Finding the pressure that gives Zr3Si3P8 (P-6) a chosen volume per atom

The goal here is to find the pressure at which Zr3Si3P8 (P-6) has a volume per atom of 18.7 Å³, within 0.2 Å³. We answer this with PBEsol, using the unnamed code. Calculations are available at 0, 5, 10, 15 and 20 GPa and at no other settings.

As a starting point, we take 10 GPa. The result is 16.8 Å³. At this point the value is too low. It is known that pressure lowers the volume per atom, so the search moves to 5 GPa. The result there is 17.6 Å³. The last two runs define a straight line, which crosses the target at about -1.9 GPa. At 0 GPa, the nearest available setting, the result is 18.7 Å³. This meets the tolerance, and the search finishes.